For NbN (NiAs type), we search for the share of Nb replaced by Ti that gives a distance to the site's neighbours of 2.2016 Å within 0.0030 Å, using PBE in Quantum ESPRESSO 7.5. Runs exist only at the following settings: 0, 5.56, 12.5 and 25 %.

We start at 12.5 % and obtain 2.1910 Å.

Since the value is too low and one run gives no direction, the next run goes to 5.56 %. It returns 2.2006 Å. The result is close enough to the target, and no further run is needed.